Using SevenNet-l3i5 in SevenNet 0.13.0, we look for the pressure that brings the mean nearest-neighbour distance of InNi2Au2Pd2Ge (P3m1) to 2.603 Å, within 0.001 Å. The set of allowed settings is limited to 0, 1.5, 3 and 6 GPa.

The search begins with a run at 0 GPa, which gives 2.611 Å. At this point the value is too high. It is known that pressure usually brings the atoms closer together, so the search moves to 3 GPa. The result there is 2.596 Å. A linear estimate from the last two runs puts the target near 1.6 GPa. The nearest setting we can use is 1.5 GPa. It gives 2.603 Å. With this result close enough to 2.603 Å, the search ends after three runs.